Search over biaxial strain in the (0001) plane for Al5CuIr (P-6m2). Target density: 6.24 g/cm³ within 0.01 g/cm³. Each run is a PET-OMAD-S calculation in UPET. The available settings are 0, +1.5, +3 and +4.5 %. No others can be run.

Starting point: +3 %. Result: 6.06 g/cm³.

Current value: too low. Since stretching a crystal usually lowers its density, the search moves toward +1.5 %. The run at +1.5 % gives 6.15 g/cm³.

The last two points on a straight line give about 0.0 % for the target. The run goes to 0 %, the nearest option, and gives 6.24 g/cm³.

This lies within the tolerance. The search ends.